For Ag2Ge2O3 (R-3m), the question is which pressure gives a lattice parameter a of 5.486 Å, within 0.006 Å. Calculations with PBEsol, run in VASP, are used to answer it. Calculations are available only at the following settings: 0, 1.5, 3, 4.5 and 6 GPa.

The search starts at 0 GPa, and the value there is 5.587 Å. The value so far is too high. Since pressure usually shortens the lattice parameters, the next setting to try is 3 GPa, which gives 5.519 Å.

Drawing a straight line through the last two points gives about 4.5 GPa for the target. The nearest setting we can use is 4.5 GPa. It gives 5.488 Å. This is within the tolerance, so the search ends here.

All runs discussed so far are collected in the following table, in the order they were made.

| pressure (GPa) | a (Å) |
|---|---|
| 0 | 5.587 |
| 3 | 5.519 |
| 4.5 | 5.488 |